From a set of 12 crystals of space group P4/mmm, a crystal with a Debye temperature of 165.3 K, within 10.0 K, is to be found. For this, PBEsol calculations in VASP are carried out on one candidate after another. The mean nearest-neighbour distance of each candidate is known from earlier calculations and is listed below.

| candidate | mean nearest-neighbour distance (Å) |
|---|---|
| Ca6SiSnO2 | 2.553 |
| Sc3AlCu2 | 2.793 |
| Na2HI | 2.984 |
| HfZn2Ga | 2.784 |
| Mg4GePb | 2.825 |
| NiAg2Rh | 2.669 |
| LuTiH4 | 1.966 |
| CoIr | 2.563 |
| TaRh | 2.771 |
| LiPb | 3.041 |
| SrCa | 4.005 |
| InAuPd2 | 2.815 |

Earlier results show a trend for crystals of space group P4/mmm: those with a larger mean nearest-neighbour distance mostly have a lower Debye temperature. Candidates are chosen with this in mind.

The first crystal taken up is LuTiH4, and its Debye temperature is found to be 461.4 K.

To bring the result down, a candidate with a larger mean nearest-neighbour distance is needed. The next calculation is for LiPb, with a mean nearest-neighbour distance of 3.041 Å, and gives 160.2 K.

With this result inside the tolerance, the search identifies this crystal as the one sought.